Share of N replaced by P needed for a given lattice parameter c in BN (wurtzite)

The lattice parameter c of BN (wurtzite) is to be brought to 5.13 Å, within 0.05 Å, by varying the share of N replaced by P. Each run is a PBEsol calculation in VASP. The accessible settings are limited to 0, 37.5, 50, 75 and 100 %.

Starting at 75 %, the result is 5.03 Å.

Since the value is too low and the direction is not yet known, the next run is at 37.5 %. It gives 4.64 Å.

That step went the wrong way. At 100 %, on the other side, the result is 5.28 Å.

No setting meets the target. 75 % and 100 % are neighbours whose results bracket 5.13 Å, but neither lies within the tolerance. The closer is 75 %, with 5.03 Å. A straight line between the two reaches 5.13 Å at about 85 %.